Finding the biaxial strain in the (001) plane that gives Ba2TiSnO6 (P4/mmm) the wanted mean nearest-neighbour distance

We want to find the biaxial strain in the (001) plane at which Ba2TiSnO6 (P4/mmm) has a mean nearest-neighbour distance of 2.178 Å, give or take 0.001 Å. To find it, we run PBE in VASP. Runs exist for -3, -2, -1 and 0 %. Those are the only settings we can pick from.

Starting at 0 %, the result is 2.192 Å. The value so far is too high. We know that stretching a crystal usually moves its atoms apart, so the next setting should lie on the side that corrects this. That points to -2 %, which gives 2.178 Å. This is close enough to the target of 2.178 Å, and we can stop.